### Biaxial strain in the (10-10) plane at which GaSe (P6_3/mmc) attains the wanted mean nearest-neighbour distance

The biaxial strain in the (10-10) plane at which the mean nearest-neighbour distance of GaSe (P6_3/mmc) reaches 2.4444 Å within 0.0005 Å is sought. It is determined by r2SCAN+D3(BJ) calculations with the unnamed code. Calculations can be carried out only at -1, 0, +1 and +2 %.

A first run is made at 0 %, giving 2.4428 Å.

It is known that stretching a crystal usually moves its atoms apart. With the current value too low, +1 % was therefore chosen next, and 2.4447 Å was obtained.

This is within the tolerance, and the search ends.